Identification of a crystal with a given formation energy from among crystals of space group P6/mmm that contain nickel

From 14 crystals of space group P6/mmm that contain nickel, a crystal is to be identified whose formation energy is −0.117 eV/atom, within 0.020 eV/atom. The formation energy is obtained one candidate at a time from MACE-MPA-0 calculations in MACE. The volume per atom of each candidate is known from earlier calculations and is listed below.

| candidate | volume per atom (Å³) |
|---|---|
| LaMn2Ni3 | 15.538 |
| LuNi5 | 13.277 |
| YNi5 | 13.673 |
| LaNi3B2 | 12.043 |
| CeYNi6B4 | 11.445 |
| CoNiSn2 | 17.097 |
| KNi2Hg9 | 25.172 |
| CaZrNi6Si4 | 13.616 |
| ThNi2 | 18.326 |
| ZrNi6Si6 | 12.235 |
| GdNi5 | 13.767 |
| In2Ni3Sb | 17.521 |
| In2Ni3Ag | 17.333 |
| KIn9Ni2 | 24.880 |

Among crystals of space group P6/mmm that contain nickel, a larger volume per atom has in earlier results mostly gone with a higher formation energy, and the search is guided accordingly. For CeYNi6B4, the first candidate, the calculation gives −0.436 eV/atom. To raise the result, the search moves to a larger volume per atom: ThNi2, with 18.326 Å³, gives −0.432 eV/atom. The result lies below the target. The next choice is therefore KNi2Hg9, whose volume per atom of 25.172 Å³ is larger. Its result is 0.033 eV/atom. Since the value is too high, a candidate with a smaller volume per atom is chosen, namely KIn9Ni2 (24.880 Å³). The calculation gives −0.128 eV/atom. The search is thus complete: this crystal meets the requirement within the tolerance.